This search goes through 14 films with (001) faces to find one with an ionisation energy of 6.849 eV, within 0.100 eV. Candidates are calculated one by one with PBEsol, using SIESTA.

Each candidate's band gap is known from earlier calculations. The values are:

| candidate | crystal structure | film | band gap (eV) |
|---|---|---|---|
| Al2Ga2SiO8(001) | C2/m | 7.5 Å | 1.49 |
| PtI2(001) | P2_1/c | 10.2 Å | 0.50 |
| CdSb(001) | Pbca | 8.7 Å | 0.63 |
| LaNbO4(001) | I4_1/a | 14.7 Å | 3.76 |
| BaLaHfBiO6(001) | – | 9 Å, Bi at the surface | 2.60 |
| ZrO2(001) | P2_1/c | 5.2 Å | 3.87 |
| AgCl(001) | rock salt | 5.4 Å | 1.63 |
| ZnO(001) | rock salt | 6.4 Å | 1.01 |
| BeInN(001) | Cmce | 5.0 Å | 0.81 |
| LiAlO2(001) | P4_12_12 | 6.3 Å | 3.87 |
| NaTaO3(001) | Pnma | 10.9 Å | 2.85 |
| SiO2(001) | P4_32_12 | 4.6 Å | 1.61 |
| AlGaO3(001) | C2/m | 5.6 Å | 2.10 |
| SiGeSn(001) | C2/m | 10.7 Å, H-capped | 0.25 |

Earlier results for films with (001) faces show that those with a larger band gap mostly have a higher ionisation energy. This rule guides the choice of the next candidate.

Starting with SiGeSn(001), we obtain 4.138 eV. To raise the result, we choose a larger band gap. The candidate LaNbO4(001) (3.76 eV) gives 6.713 eV. This is too low, so the next candidate should have a larger band gap. We take ZrO2(001), whose band gap is 3.87 eV. It gives 6.875 eV. No further crystals need to be checked, because this result is within the tolerance. This crystal is the one that was looked for.